Among 12 crystals that contain antimony, the search is for one with a density of 6.03 g/cm³ within 0.20 g/cm³, using MACE-MPA-0 calculations in MACE 0.3.16, one candidate at a time.

Known in advance, the mean atomic mass of the candidates is shown below.

| candidate | structure | mean atomic mass (u) |
|---|---|---|
| InAuSb2 | C2/m | 138.8 |
| Si3Sb4 | Fd-3m | 81.6 |
| TaSbO5 | I4mm | 54.7 |
| Al3SbAs2 | P3m1 | 58.8 |
| In3Sb2N | P3m1 | 100.3 |
| Y2Pt2BiSb | R3m | 149.8 |
| CrAlCuSb | P2_1 | 66.1 |
| In3SbAsP | Pm | 95.4 |
| Al2Ga3SbAs4 | R3m | 68.5 |
| MgZnPb2Sb4 | I-4 | 123.9 |
| HfCdSb2 | P3m1 | 133.6 |
| Ga5SbP4 | R3m | 59.4 |

Earlier results for crystals that contain antimony show that those with a higher mean atomic mass mostly have a higher density, and this guides the choice. Starting with In3SbAsP, the calculation gives 5.17 g/cm³. This is too low, so a crystal with a higher mean atomic mass is next: In3Sb2N, with 100.3 u. It gives 5.81 g/cm³. With the result too low, MgZnPb2Sb4 is chosen for its higher mean atomic mass of 123.9 u. It yields 5.90 g/cm³. Thus the crystal being looked for is found after three runs.